Among 13 films that contain tin we look for a crystal whose surface energy is 1.2 J/m² to within 0.1 J/m². Each candidate is calculated separately with PBE, using VASP. For each candidate, the table lists the mean nearest-neighbour distance obtained in earlier calculations.

```json
[
  {"candidate": "CdMoSnO6(11-20)", "crystal structure": "P312", "film": "8.0 Å", "mean nearest-neighbour distance (Å)": 1.927},
  {"candidate": "Sn3N4(0001)", "crystal structure": "P6_3/m", "film": "6.9 Å", "mean nearest-neighbour distance (Å)": 2.016},
  {"candidate": "HfSnO4(100)", "crystal structure": "C2/m", "film": "15.8 Å", "mean nearest-neighbour distance (Å)": 2.064},
  {"candidate": "HfSnS4(110)", "crystal structure": "I4_1/a", "film": "4.4 Å", "mean nearest-neighbour distance (Å)": 2.389},
  {"candidate": "PtSnSe4(110)", "crystal structure": "Imma", "film": "5.4 Å", "mean nearest-neighbour distance (Å)": 2.503},
  {"candidate": "GeSnTeS(11-20)", "crystal structure": "R3m", "film": "6.3 Å", "mean nearest-neighbour distance (Å)": 2.590},
  {"candidate": "CdSnTe3(11-20)", "crystal structure": "R3m", "film": "8.8 Å", "mean nearest-neighbour distance (Å)": 2.869},
  {"candidate": "Ni3Sn4(110)", "crystal structure": "C2/m", "film": "3.9 Å", "mean nearest-neighbour distance (Å)": 2.540},
  {"candidate": "Cu3AuSn4(10-10)", "crystal structure": "P-3m1", "film": "11.0 Å", "mean nearest-neighbour distance (Å)": 2.628},
  {"candidate": "ZnNiSn2(10-10)", "crystal structure": "P-3m1", "film": "14.7 Å", "mean nearest-neighbour distance (Å)": 2.577},
  {"candidate": "Ga3Sn(010)", "crystal structure": "Cm", "film": "10.5 Å", "mean nearest-neighbour distance (Å)": 2.591},
  {"candidate": "SnPb2SeS2(010)", "crystal structure": "Cm", "film": "8.5 Å", "mean nearest-neighbour distance (Å)": 2.735},
  {"candidate": "MgSnTeC(11-20)", "crystal structure": "R3m", "film": "3.9 Å", "mean nearest-neighbour distance (Å)": 2.249}
]
```

For films that contain tin, earlier results suggest that a larger mean nearest-neighbour distance usually comes with a lower surface energy, so the choice follows that trend. First, Sn3N4(0001) is calculated, with a surface energy of 1.5 J/m². Since the value exceeds the target, we turn to a crystal with a larger mean nearest-neighbour distance, MgSnTeC(11-20) (2.249 Å). Its result is 0.3 J/m². The last two points, taken on a straight line, give about 2.074 Å as the mean nearest-neighbour distance for the target. The nearest remaining crystal is HfSnO4(100), at 2.064 Å, and it yields 1.2 J/m². The search ends here after three runs: this crystal meets the target.